### Volume per atom of BaF2 (fluorite) as a function of pressure

The aim is the pressure at which BaF2 (fluorite) has a volume per atom of 17.69 Å³, within 0.20 Å³. Runs with PBEsol in VASP 6.6.1 are used to find it. The available settings are limited to 0, 4, 8 and 12 GPa.

A first calculation at 0 GPa yields 19.20 Å³. It is known that pressure lowers the volume per atom. The value so far being too high, 8 GPa was chosen next and gave 17.36 Å³. The results at 0 GPa and 8 GPa bracket the target. At 4 GPa, between them, the value is 18.16 Å³. Between the adjacent settings 4 GPa and 8 GPa, the result passes the target of 17.69 Å³. Both values miss the tolerance. The best available is 8 GPa, giving 17.36 Å³. Interpolating linearly, the target would be reached at about 6.3 GPa.